Among 13 crystals of space group Cmmm, we looked for a volume per atom of 17.3 Å³ to within 0.5 Å³, calculating one candidate at a time with PBEsol in VASP.

We used the known mean atomic mass of the candidates, listed here.

```
candidate   mean atomic mass (u)
Ti3VO8                        27
Mn3Zn4Ni                      61
NbAg                         100
Li2YTe2F                      63
CdAg7                        108
Ba4TiRuO8                     59
NiRu3Si8                      49
NaLiTa2Se6                    87
CoWMoB2                       72
GeSn3O8                       46
ZrGe2SnO8                     40
Ti2CN                         30
MgNb2O6                       34
```

For crystals of space group Cmmm, earlier results indicated that the volume per atom is mostly larger where the mean atomic mass is higher. The choice was guided by this.

1. For ZrGe2SnO8, the first candidate, the result was 11.0 Å³.
2. Since the result was too low, we chose CoWMoB2, with a higher mean atomic mass (72 u). Its result was 10.1 Å³.
3. Against the rule of thumb, CoWMoB2 took the result further from the target. The mean atomic mass alone did not decide it, and we continued. Since the result was too low, we chose CdAg7, with a higher mean atomic mass (108 u). Its result was 17.0 Å³.

This crystal met 17.3 Å³, which ended the search after three runs.